**Finding a crystal with a target minimum direct gap among crystals that contain selenium**

Which of 9 crystals that contain selenium has a minimum direct gap of 1.38 eV, within 0.05 eV? To answer this, we run HSE06@PBE calculations in GPAW 26.7.0, one candidate at a time. The calculations use crystal structures that we relax beforehand with PBE.

Each candidate comes with a known mean atomic mass, listed in the table below.

| candidate | structure | mean atomic mass (u) |
|---|---|---|
| MgZn5Se6 | Cm | 68.75 |
| MgZn2HgSe4 | Pmm2 | 83.94 |
| Na2SeO | P-6m2 | 35.24 |
| Zn4Te3Se | P3m1 | 90.41 |
| InSb3Te4Se2 | Cm | 114.84 |
| Na2LiGa3Se3S3 | P31m | 49.60 |
| MgZnSe2 | P-4m2 | 61.91 |
| AgSe | Pnma | 93.42 |
| Zn4Te2SeS | P3m1 | 78.47 |

Among crystals that contain selenium, a higher mean atomic mass mostly goes with a smaller minimum direct gap, according to earlier results. This guides which candidate I pick next.

We start with InSb3Te4Se2, whose minimum direct gap comes out at 0.90 eV. Since the last value is too low, the next candidate is Zn4Te3Se, with a lower mean atomic mass of 90.41 u. We obtain 1.36 eV. The search stops here, after two runs, because this crystal meets the target closely enough.